### Screening crystals that contain iridium by their volume per atom

Here we search 11 crystals that contain iridium for one whose volume per atom comes to 17.1 Å³ within 0.5 Å³. Calculations with PBE in VASP 6.6.1 are run for one candidate at a time. To guide the search, we can use the mean atomic mass of each candidate, which is already known and given in the table.

```
candidate    structure  mean atomic mass (u)
Ir2Pb      cubic Laves                 197.2
Be2Ir           P6/mmm                  70.1
Ir3O2            P-3m1                 121.7
IrWGe4           P-6m2                 111.1
IrRu2           P6/mmm                 131.5
Sc3Ir4P         P4/mmm                 116.8
IrSn3       Cu3Au type                 137.1
Ir3C2           P6/mmm                 120.1
IrB3          P6_3/mmc                  56.2
LiIrP4           F-43m                  53.8
IrBi3       Cu3Au type                 204.8
```

Earlier results for crystals that contain iridium show that those with a higher mean atomic mass mostly have a larger volume per atom. We used this to guide our choice of candidates.

We start with IrSn3. Its volume per atom is 22.3 Å³. We need to bring the value down, so the next crystal should have a lower mean atomic mass. We pick IrB3 (56.2 u) and get 9.9 Å³. If the result changes linearly with the mean atomic mass through the last two points, the target lies at about 103.2 u. We therefore take IrWGe4, whose mean atomic mass of 111.1 u is the closest left, and get 18.2 Å³. This is too high, so we next take a crystal with a lower mean atomic mass: Be2Ir, whose mean atomic mass is 70.1 u. It gives 10.1 Å³. In all, four runs were made. Read together with the rule behind the search, their results put the mean atomic mass of the wanted crystal between 70.1 u and 111.1 u. No remaining candidate has a mean atomic mass in that range, so the search ends without a result. The closest was IrWGe4, at 18.2 Å³.